Our target is a Fermi velocity of 6.356 ×10⁵ m/s, with a tolerance of 0.100 ×10⁵ m/s. The candidates are 13 crystals of space group P4/mmm that contain nitrogen. We compute their Fermi velocities one by one with PBE in CP2K.

Earlier calculations provide one number per candidate, the volume per atom. The table shows them.

```
candidate	volume per atom (Å³)
Zr2SN	14.970
TiCrN2	9.278
NbSiCN	10.650
HfNbCN	11.422
TaNbCN	10.914
Ti2CN	9.880
ScBN2	9.377
TaMoN2	10.462
LuTiN2	11.514
TiWN2	9.834
Ta2CN	10.824
Hf2CN	12.019
Zr2CN	12.540
```

Earlier results for crystals of space group P4/mmm that contain nitrogen show a trend. Those with a larger volume per atom mostly have a higher Fermi velocity. We use this to guide the choice. First we take Zr2SN. Its Fermi velocity is 8.047 ×10⁵ m/s. The last result lies above the target. We pick Zr2CN, since its volume per atom of 12.540 Å³ is smaller. Its result is 8.040 ×10⁵ m/s. The result exceeds the target. The next candidate should have a smaller volume per atom. We take TaNbCN, whose volume per atom is 10.914 Å³, and obtain 8.664 ×10⁵ m/s. This is unexpected. The result for TaNbCN is further from the target, although its volume per atom pointed the other way. Other factors besides the volume per atom must matter. We carry on. We are above the target. We therefore move to a smaller volume per atom. The candidate TiCrN2 has 9.278 Å³ and gives 5.579 ×10⁵ m/s. A linear estimate from the last two results suggests a volume per atom of about 9.690 Å³. Among those left, TiWN2 is nearest, at 9.834 Å³. Its result is 6.327 ×10⁵ m/s. The result agrees with the target 6.356 ×10⁵ m/s within the tolerance. The search ends with this crystal after five runs.